## Crystals of space group Cm that contain oxygen: selection of a crystal with a given effective electron mass

A crystal with an effective electron mass of 0.632 mₑ, within a tolerance of 0.050 mₑ, is sought among 8 crystals of space group Cm that contain oxygen. Calculations are performed one crystal at a time, with PBE in SIESTA 5.4.2. All structures were relaxed beforehand with r2SCAN, and these geometries were kept for the present calculations.

The following values of band gap were taken from earlier calculations on the candidates.

| candidate | band gap (eV) |
|---|---|
| Y2HfTiO7 | 2.8 |
| Sc2TaNbO8 | 3.2 |
| La3YO6 | 3.9 |
| ScTa2InO8 | 2.9 |
| BaSrHfTiO6 | 2.5 |
| Hf2Si2SO7 | 3.4 |
| La3AlO6 | 3.1 |
| Si4GeSn2PbO16 | 1.4 |

Earlier results for crystals of space group Cm that contain oxygen show that those with a larger band gap mostly have a larger effective electron mass. This is used to guide the choice of candidates.

1. A first calculation for La3YO6 gave an effective electron mass of 1.323 mₑ.
2. Since the value was above the target, Sc2TaNbO8 was tried next, with a smaller band gap of 3.2 eV. The result was 1.931 mₑ.
3. This step, with Sc2TaNbO8, went the wrong way despite the rule of thumb, and the band gap alone clearly does not settle the matter. The search is continued. As the last result is too high, Si4GeSn2PbO16, with a smaller band gap (1.4 eV), was calculated next and gave 0.306 mₑ.
4. Being below the target, the result points to a larger band gap. For BaSrHfTiO6 (band gap 2.5 eV), the calculation gave 0.625 mₑ.

A suitable crystal has been found in BaSrHfTiO6, with 0.625 mₑ, after four runs in total.